**Tuning the ionisation energy of SiC (wurtzite) by adjusting the thickness of a hydrogen-capped film with (10-10) faces**

This search looks for the thickness of a hydrogen-capped film with (10-10) faces that brings the ionisation energy of SiC (wurtzite) to 4.935 eV, with a tolerance of 0.006 eV, using PBEsol calculations run in Quantum ESPRESSO. We were able to run the calculations at 5.3, 8, 10.7 and 13.3 Å, and at no other settings.

A first calculation at 10.7 Å gives a value of 4.950 eV.

The first value is too high. A run at 13.3 Å is needed to establish the direction, and it gives 4.936 eV.

The search is therefore complete after two runs.